Which of 10 crystals of three elements has a band gap of 3.312 eV, within 0.200 eV? We calculated the band gap one candidate at a time with CAM-B3LYP in VASP 6.6.1. The crystal structures had been relaxed beforehand with HSE06. The candidates and their known mean atomic mass are as follows.

| candidate | structure | mean atomic mass (u) |
|---|---|---|
| KNbO3 | R3m | 36 |
| ZnSiO3 | Amm2 | 28 |
| NaTaO3 | R3c | 50 |
| LaAlO3 | R-3c | 43 |
| SiGeO4 | I-4 | 27 |
| RbNbO3 | R3m | 45 |
| GaAgTe2 | I-42d | 108 |
| ZnSnO3 | Amm2 | 46 |
| Si5SnN8 | Pm | 27 |
| B2AsN | P-4m2 | 28 |

Earlier results for crystals of three elements show that those with a higher mean atomic mass mostly have a smaller band gap, which guides the choice among these candidates.

The search began with KNbO3, with a result of 7.012 eV.

The value is above the target, and the next candidate therefore has a higher mean atomic mass. For NaTaO3, with 50 u, the result is 7.382 eV.

The result for NaTaO3 moved away from the target, against the rule of thumb, so the mean atomic mass is clearly not all that counts. We continued the search nonetheless. Since the result is too high, we chose GaAgTe2, whose mean atomic mass is higher at 108 u, and obtained 3.448 eV.

With this the target of 3.312 eV is met within the tolerance, and this crystal is the answer.